The biaxial strain in the (001) plane at which Nb5Ge3 (I4/mcm) reaches the wanted in-plane stress

Our aim was to tune the biaxial strain in the (001) plane until the in-plane stress of Nb5Ge3 (I4/mcm) came within 0.700 GPa of -4.201 GPa. All runs were done in VASP with r2SCAN. The runs were limited to -2, -1, +1 and +2 %, so no other settings were available to us.

The first run, at -2 %, gives -7.832 GPa.

Since more stretching needs more tensile stress and our value was too low, it made sense to try +1 % next. That run gave 3.608 GPa.

Following a straight line through the two latest points, the target should be at roughly -1.0 %. At -1 %, the closest setting available, we get -3.812 GPa.

This is close enough to -4.201 GPa, and we are done after three runs.